PBE+D3(BJ) calculations in VASP 6.6.1 are used to find the biaxial strain in the (0001) plane at which ZrSn4Se2S8 (P3m1) has a density of 4.712 g/cm³, to within 0.006 g/cm³. The available settings are 0, +0.5, +1 and +1.5 %, and no runs can be made at other values.

Run 1 at +0.5 % yields 4.695 g/cm³. So far the result is too low. Because stretching a crystal usually lowers its density, the search moves to 0 %. The result there is 4.723 g/cm³. The target of 4.712 g/cm³ falls between the results of two adjacent settings, 0 % and +0.5 %. Both miss the tolerance, so the search stops without a match. The best available is 0 % at 4.723 g/cm³. A linear estimate places the target at about +0.20 %.